For HfN (rock salt), the elastic constant C12 should reach 120.20 GPa, within 0.80 GPa. The task is to find the pressure at which this happens. Each run is a PBEsol calculation in VASP 6.6.1. The set of possible settings is 0, 3, 6 and 12 GPa, and no others can be run.

The first run, at 12 GPa, gives 128.37 GPa. A value above the target at the end of the range leaves only one direction open. The run with 3 GPa comes next and gives 116.42 GPa. I drew a straight line through the last two results. It meets the target at about 5.8 GPa. The nearest setting is 6 GPa, which gives 120.45 GPa. The result of 120.45 GPa is within the tolerance. So the target is reached at 6 GPa. The search needed three runs.

The next table summarizes the runs. Each row is one run, in the order it was made.

<table>
<tr><th>pressure (GPa)</th><th>C12 (GPa)</th></tr>
<tr><td>12</td><td>128.37</td></tr>
<tr><td>3</td><td>116.42</td></tr>
<tr><td>6</td><td>120.45</td></tr>
</table>